The search covers 13 crystals that contain zinc, with a target band gap of 4.4 eV and a tolerance of 0.1 eV. Calculations are made with PBE0@PBE in GPAW, one candidate at a time. Relaxation of the crystal structures had been carried out with PBE in advance.

The following table gives the mean atomic mass of each candidate, known in advance.

```
candidate           mean atomic mass (u)
ZnCd2HgSe4 (Cm)                    100.8
ZnCdTe2 (R3m)                      108.2
MgZn3Cd3O7 (Cm)                     47.8
ZnSnO2 (R-3m)                       54.0
Zn2SiO4 (I-42d)                     31.8
ZnGa2O4 (spinel)                    38.4
Zn3Ga2GeO8 (Cm)                     38.3
K4ZnP2 (R-3m)                       40.5
MgZn2O3 (Imm2)                      33.8
Zn3SnO4 (P3m1)                      47.4
ZnO (wurtzite)                      40.7
Mg2Zn2Te3Se (Pmm2)                  80.1
Zn3CdSeS3 (Cm)                      60.5
```

Earlier results for crystals that contain zinc show that those with a higher mean atomic mass mostly have a smaller band gap. This is used to guide the choice of candidates.

The search starts with MgZn3Cd3O7, for which 2.4 eV is obtained. This is too low, so a crystal with a lower mean atomic mass is taken next: Zn2SiO4, with 31.8 u. It gives 5.2 eV. The linear estimate based on the last two results is a mean atomic mass of 36.4 u. Zn3Ga2GeO8, with 38.3 u, is the closest candidate left, and 3.4 eV is obtained. From a straight line through the two latest results, a mean atomic mass of about 34.7 u is expected. Of the remaining crystals, MgZn2O3 (33.8 u) is nearest, giving 3.9 eV. No crystal meeting the target of 4.4 eV was found. The results and the search rule place the required mean atomic mass in the interval from 31.8 u to 33.8 u, and this interval is not reached by any candidate not yet computed. The result closest to it was that of MgZn2O3, with 3.9 eV.